Finding the pressure that gives AlGaCO (P3m1) a chosen change in volume per atom

This section asks what pressure brings the change in volume per atom of AlGaCO (P3m1) to -5.92 %. A tolerance of 0.40 % applies, and the calculations use PBEsol in Quantum ESPRESSO 7.5. Runs can be carried out at 5, 10, 15 and 20 GPa, and at no other setting.

The first setting tried is 15 GPa. It gives -8.33 %.

The value so far falls short of the target. To find the direction, a second run is made at 5 GPa, which gives -3.18 %.

The last two runs define a straight line that meets the target at roughly 10.3 GPa. The setting 10 GPa lies closest to this. It gives -5.90 %.

This result is within the tolerance. No further run is needed.